The target is a volume per atom of 14.275 Å³ for W2MoSi5Ge (Cm), with a tolerance of 0.030 Å³. The strain along [001] under uniaxial stress is varied, and each setting is calculated with optB88-vdW in CP2K. Only the values -3, -1.5, 0, +1.5 and +3 % can be sampled in the calculations.

A first run at +3 % yields 14.431 Å³.

The value is too high at this point. We moved to +1.5 %, since stretching a crystal usually gives it more volume. The new value is 14.295 Å³.

This is within the tolerance of the target. The search ends here.